Finding the biaxial strain in the (010) plane that gives CoPt3Si3Ge (Pm) a target volume per atom

This workflow looks for the biaxial strain in the (010) plane that brings the volume per atom of CoPt3Si3Ge (Pm) to 14.474 Å³, with a tolerance of 0.020 Å³. The calculations use vdW-DF-cx in SIESTA. No run can be made at settings other than -2, -1, 0, +1 and +2 %.

The search starts at 0 %, where the result is 14.589 Å³.

The current result is too high. Since stretching a crystal usually gives it more volume, the next setting is chosen on the side that corrects this, which is -2 %. It gives 14.382 Å³.

A straight line through the last two runs reaches the target at about -1.1 %. The nearest available setting is -1 %, which gives 14.485 Å³.

This result is within the tolerance, so the search ends here.

The runs discussed so far appear below, listed in the order in which they were made.

```
strain (%)  volume per atom (Å³)
0                         14.589
-2                        14.382
-1                        14.485
```